The aim here is to find the biaxial strain in the (001) plane at which RuO2 (rutile) has a mean nearest-neighbour distance of 1.856 Å, within 0.003 Å. The calculations use GFN1-xTB in tblite 0.8.0. Runs exist for -2.4, -1.2, 0, +1.2 and +2.4 % and for no other settings.

At -1.2 %, the first result is 1.872 Å.

The value so far is too high. Since stretching a crystal usually moves its atoms apart, the next setting to try is -2.4 %, which gives 1.856 Å.

This lands within the tolerance around the target of 1.856 Å, so no further runs are needed.